Which of 8 crystals of space group Pmmm has a longitudinal speed of sound of 5.934 km/s, within 0.020 km/s? The longitudinal speed of sound is calculated for one candidate at a time, with MEAM in LAMMPS.

Table of volumes per atom, one per candidate, from earlier calculations:

| candidate | volume per atom (Å³) |
|---|---|
| Mn3Co2Ni7 | 11.275 |
| Mn2CoNi5 | 11.278 |
| Fe2CoNi5 | 11.246 |
| Ni3Pd | 12.050 |
| CoCu3 | 11.771 |
| MnFe2Co2Ni7 | 11.256 |
| MnCo3 | 11.203 |
| MnFe2Co | 11.601 |

Earlier results for crystals of space group Pmmm show a trend. Those with a larger volume per atom mostly have a lower longitudinal speed of sound. This guides the choice of the next candidate. The first candidate is Mn2CoNi5. Its longitudinal speed of sound comes out as 5.695 km/s. Too low. So the next pick has a smaller volume per atom. Fe2CoNi5, with 11.246 Å³, gives 6.048 km/s. Too high. So the next pick has a larger volume per atom. Mn3Co2Ni7, with 11.275 Å³, gives 5.699 km/s. The value is too low, so the search moves to a smaller volume per atom. MnFe2Co2Ni7 has 11.256 Å³, and its result is 5.941 km/s. The target was 5.934 km/s. This crystal meets it. No further candidates are needed.